**Finding a crystal with a chosen change in volume per atom among germanium-doped crystals that contain silicon**

The target is a change in volume per atom of 0.50 %, within 0.04 %. The candidates are 11 germanium-doped crystals that contain silicon. One candidate at a time is calculated with MACE-MPA-0 in MACE.

Each candidate has a distance to the site's neighbours from earlier calculations. These values are collected in the table.

| candidate | crystal structure | defect | mean distance to neighbours (Å) |
|---|---|---|---|
| Mo3Si | Pm-3n | Ge-doped, cell of 32 atoms | 2.777 |
| ZnHgSiS4 | I-4 | Ge-doped, cell of 56 atoms | 2.236 |
| SiSnC2 | P3m1 | Ge-doped, cell of 36 atoms | 2.053 |
| LaRhSi | P2_13 | Ge-doped, cell of 24 atoms | 2.433 |
| SiN2 | Pa-3 | Ge-doped, cell of 24 atoms | 1.958 |
| TaNbWSi6 | P2 | Ge-doped, cell of 36 atoms | 2.838 |
| Fe5SiB2 | I4/mcm | Ge-doped, cell of 32 atoms | 2.424 |
| HfPdSi | Pnma | Ge-doped, cell of 24 atoms | 2.704 |
| WSi2 | I4/mmm | Ge-doped, cell of 27 atoms | 2.646 |
| TiNiSi4 | R-3m | Ge-doped, cell of 24 atoms | 2.552 |
| Si5SnC6 | Cm | Ge-doped, cell of 36 atoms | 2.016 |

For germanium-doped crystals that contain silicon, the distance to the site's neighbours and the change in volume per atom tend to move in opposite directions. A larger distance to the site's neighbours usually means a smaller change in volume per atom. The search uses this pattern.

The first candidate is Ge-doped SiN2. Its change in volume per atom comes out as 1.86 %. The value is too high. The search moves to a larger distance to the site's neighbours. For Ge-doped TaNbWSi6, with 2.838 Å, the result is 0.48 %. This result meets the target of 0.50 %. The search ends with this crystal.